**Finding the share of Be replaced by Si that gives Be5Au (F-43m) a target lattice parameter a**

I look for the share of Be replaced by Si that gives Be5Au (F-43m) a lattice parameter a of 6.081 Å, within 0.020 Å. Method: PET-OMat-S, run in UPET 0.3.1. The available settings are 0, 2.5, 5 and 20 %, and nothing in between.

At 2.5 % the result is 6.130 Å. Too high. One run does not show which way to go, so I try 5 %. It gives 6.169 Å. Further from the target than before. I switch sides and run 0 %, which gives 6.089 Å. This result is within the tolerance, so no further runs are needed.